# Selection of a crystal by electron affinity from films with (100) faces that contain chlorine

Calculations with HSE06@PBE in GPAW were made for one candidate after another, to find among 12 films with (100) faces that contain chlorine one with an electron affinity of 4.239 eV within 0.100 eV. Structural relaxation had been carried out earlier with a different method, PBE.

Earlier calculations had already given the band gap of every candidate. These values were as follows.

```
candidate	crystal structure	film	band gap (eV)
Mg2ClF3(100)	–	9 Å, Cl at the surface	4.7
LiAg3Cl4(100)	C2/m	6.4 Å	3.4
CsClO3(100)	Pmn2_1	6.6 Å	6.6
Na5I2Cl3(100)	C2/m	6.1 Å	4.0
KClO3(100)	Pnma	13.8 Å	6.9
LaClO(100)	P4/nmm	4.1 Å	6.9
Li3AgBrCl3(100)	I4mm	12.9 Å	4.1
Cs2SnCl6(100)	Fm-3m	11.4 Å	4.0
SrClF(100)	P4/nmm	10.4 Å	6.4
Ag3BrCl2(100)	Immm	8.0 Å	2.6
BaClF(100)	P4/nmm	11.1 Å	6.2
Mg2Zn2ClF7(100)	–	13 Å, Cl at the surface	2.8
```

Since earlier results for films with (100) faces that contain chlorine had mostly paired a larger band gap with a smaller electron affinity, this relation was used to pick the next candidate.

Mg2ClF3(100) was calculated first and gave 3.540 eV. The result fell short of the target, and Na5I2Cl3(100), whose band gap was 4.0 eV, was chosen for its smaller band gap. It gave 2.354 eV. With Na5I2Cl3(100), the result went the wrong way despite the rule of thumb, which showed that the band gap alone did not settle the matter. The search was continued. A result that low called for a smaller band gap. The next candidate, Ag3BrCl2(100), with a band gap of 2.6 eV, gave 4.336 eV. This crystal met the tolerance, and the search stopped after three runs.